The question is at which biaxial strain in the (001) plane the band gap of InBN2 (P-4m2) reaches 1.09 eV, within 0.01 eV. We answer it with r2SCAN calculations in VASP. In this protocol, the allowed settings are fixed to -3, -2, -1 and 0 %. Intermediate settings cannot be run.

Run 1 is made at −2 %. Result: 1.06 eV.

Too low. To learn the direction, we make a second run at −1 %, which yields 1.09 eV. Since this value is within the tolerance, we stop here, after two runs.